Finding a crystal with a given band gap among crystals that contain molybdenum

This search covers 8 crystals that contain molybdenum. The target band gap is 2.64 eV, with a tolerance of 0.10 eV. One candidate at a time is calculated with mBJ, using VASP 6.6.1. The structures used here were not relaxed with the same method. Their relaxation had been done with LDA. For every candidate, the mean atomic mass is known beforehand. The following table gives it.

| candidate | mean atomic mass (u) |
|---|---|
| Sr3Mo2O9 (R-3c) | 42.8 |
| WMo2Sn6 (C222) | 120.9 |
| Li2ZrMoO6 (R-3) | 29.7 |
| HfTiMoO6 (P3m1) | 46.5 |
| Sr2ZnMoO6 (Fm-3m) | 43.3 |
| Li2HfMoO6 (R-3) | 38.4 |
| MoSn2 (P6_222) | 111.1 |
| W2MoSn6 (C222) | 130.7 |

Earlier results for crystals that contain molybdenum show a pattern. Those with a higher mean atomic mass mostly have a smaller band gap. This guides our choice among them.

Li2HfMoO6 is the first candidate. It gives a band gap of 2.99 eV. The value lies above the target. So the next candidate should have a higher mean atomic mass. We take HfTiMoO6, whose mean atomic mass is 46.5 u. The result is 1.61 eV. The last two results define a straight line. That line reaches the target at a mean atomic mass of about 40.5 u. Of the candidates left, Sr3Mo2O9 is nearest (42.8 u). It yields 3.51 eV. This result is too high. A crystal with a higher mean atomic mass is tried next. That is Sr2ZnMoO6, with a mean atomic mass of 43.3 u. It gives 2.66 eV. At 2.66 eV, Sr2ZnMoO6 meets the target. This took four runs.